Finding a wanted formation energy among crystals that contain magnesium

We search 14 crystals that contain magnesium for one with a formation energy of −0.500 eV/atom, within 0.100 eV/atom. Each candidate is calculated in turn with PBE in Quantum ESPRESSO 7.5. From earlier calculations, the candidates have the following mean nearest-neighbour distances.

```
candidate     structure  mean nearest-neighbour distance (Å)
MgAgN      half-Heusler                                2.391
Mg2ZnAu3           R-3m                                2.749
Ca2MgCdF8          Pmm2                                2.265
MgCd3O4           P-43m                                2.088
CsMgBr3        P6_3/mmc                                2.939
Mg3Zn5O8             Pm                                1.991
MgZn5O6              R3                                1.993
Mg4MnS5            P3m1                                2.452
Mg2ZnCdS4         I-42m                                2.417
YMgGaO4            I4mm                                1.944
MgZnFeNi           Pmm2                                2.611
LiMgHgPd          F-43m                                2.821
MgAg3              Cmmm                                2.897
MgO           rock salt                                2.128
```

The choice is guided by a trend seen in earlier results for crystals that contain magnesium: a larger mean nearest-neighbour distance mostly means a higher formation energy.

We start with MgAg3, which gives −0.127 eV/atom. Too high, so we pick a smaller mean nearest-neighbour distance. For LiMgHgPd, with 2.821 Å, we get −0.451 eV/atom. So this is the crystal that matches the target of −0.500 eV/atom, and the search ends.